The task is to find the biaxial strain in the (10-10) plane at which MgCdSe2 (R3m) has a mean nearest-neighbour distance of 2.608 Å, within 0.001 Å. Calculations with PBE, run in the unnamed plane-wave code, provide the answer. The available runs cover -1, -0.5, 0, +0.5 and +1 % and nothing in between.

We start at 0 % and obtain 2.619 Å. So far the result is too high, and stretching a crystal usually moves its atoms apart. That points the search toward −1 %, where the value becomes 2.608 Å. This result falls inside the tolerance, and the search stops here.